Finding the share of Br replaced by Cl that gives CsSnBr3 (Pnma) a prescribed formation energy

The question to be answered is at which share of Br replaced by Cl the formation energy of CsSnBr3 (Pnma) reaches -1.57 eV/atom, within 0.01 eV/atom. It is answered by calculations with rev-vdW-DF2 in CP2K 2026.2. It is assumed that runs are possible at 0, 16.7, 58.3, 91.7 and 100 % and at no other settings.

The first run, at 0 %, gives -1.55 eV/atom. The first run was made at the extreme setting, and the value obtained is too high. Only settings on one side remain, so 58.3 % is taken next. It gives -1.61 eV/atom. A straight line through the last two runs reaches the target at about 19.4 %. The nearest available setting is 16.7 %, which gives -1.57 eV/atom. The result agrees with the target within the tolerance, so the search is stopped after three runs.